### Tuning the density of MoSiGe (P3_212) by biaxial strain in the (11-20) plane

This section determines the biaxial strain in the (11-20) plane at which the density of MoSiGe (P3_212) reaches 7.87 g/cm³, within 0.02 g/cm³, using PBEsol calculations in VASP. Calculations are available only at the settings -1.5, -0.75, 0, +0.75 and +1.5 %.

The first run, at 0 %, gives 7.76 g/cm³. The value obtained so far is too low. Since stretching a crystal usually lowers its density, the next run uses -0.75 %, which gives 7.84 g/cm³. Because the previous step fell short, the setting is advanced to -1.5 %. The result is 7.93 g/cm³. Between the neighbouring settings -1.5 % and -0.75 % the result passes the target of 7.87 g/cm³, yet neither value is within the tolerance. The best available approximation is -0.75 %, which gives 7.84 g/cm³. Linear interpolation places the target at roughly -1.00 %.